The target is a density of 2.571 g/cm³ with a tolerance of 0.200 g/cm³, among 10 crystals of two elements. Calculations use PBEsol in VASP, one candidate at a time. The following table gives the mean atomic mass, already known, for each candidate.

| candidate | structure | mean atomic mass (u) |
|---|---|---|
| CsRe | zinc blende | 159.6 |
| Mg2C3 | C2/m | 16.9 |
| CdS | NiAs type | 72.2 |
| NaF | rock salt | 21.0 |
| TiB3 | Cu3Au type | 20.1 |
| SiO2 | Ibam | 20.0 |
| ScNb | WC type | 68.9 |
| MgO | P-3m1 | 20.2 |
| YbH3 | Fm-3m | 44.0 |
| SnO | Pmn2_1 | 67.4 |

In earlier results on crystals of two elements, the density was mostly higher for those with a higher mean atomic mass. This trend guides the choice.

The search starts with CdS, which yields 5.965 g/cm³. This is too high, so the next candidate has a lower mean atomic mass: Mg2C3, at 16.9 u. It gives 2.613 g/cm³. With this result, the crystal fits the target of 2.571 g/cm³, and no further candidates are needed. The search took two runs.